The task is to find, among 15 crystals that contain scandium, one with an effective hole mass of 2.916 mₑ to within 0.100 mₑ. I run LDA in SIESTA for one candidate after another. The crystal structures used here had been relaxed beforehand with r2SCAN.

I list below the known band gap of the candidates, as obtained in earlier calculations.

```
candidate      structure  band gap (eV)
Sc2Al3BN6             Cm          2.759
Sc2AlInO6             Cm          3.366
ScInO3          P6_3/mmc          2.055
Sc2ZrPbO6            R32          2.299
Y2Sc4AlIn3N10         C2          1.147
Y6ScInN8            P2/m          0.378
Y2Sc4Al3InN10       C2/m          0.885
Sc2ZnGeO6          P-6m2          0.464
ScGa2In3N6            C2          0.940
YScIn2N4            R-3m          1.826
ScAl3In4N8            Pm          1.190
Y2ScAlInN5          Imm2          0.708
Sc3GaN4             C2/m          0.456
ScAlO3          P6_3/mmc          3.861
ScZn4AlO7       P6_3/mmc          2.062
```

I choose the next candidate using a trend seen earlier for crystals that contain scandium: where the band gap is larger, the effective hole mass is mostly larger as well.

I start with Y2ScAlInN5, which gives 0.422 mₑ. The result is below the target. Next is Sc2AlInO6, with a larger band gap of 3.366 eV, which gives 2.916 mₑ. This crystal meets the target, and I end the search.